**Determination of the biaxial strain in the (010) plane that gives LaCoO3 (Imma) a prescribed mean nearest-neighbour distance**

The question considered here is at which biaxial strain in the (010) plane the mean nearest-neighbour distance of LaCoO3 (Imma) reaches 1.978 Å, to within 0.002 Å. It is answered by calculations with PBEsol in VASP 6.6.1. It should be understood that results can be obtained solely at -4.5, -3, -1.5 and 0 %.

The first run, at 0 %, gives 2.012 Å. The next run uses −1.5 % and gives 1.999 Å. This setting was chosen because the value so far was too high, and stretching a crystal usually moves its atoms apart. According to a straight line through the last two points, the target lies at about −3.9 %. Of the available settings, −4.5 % is nearest. It yields 1.979 Å. The result is thus close enough to the target, and the search is complete after three runs.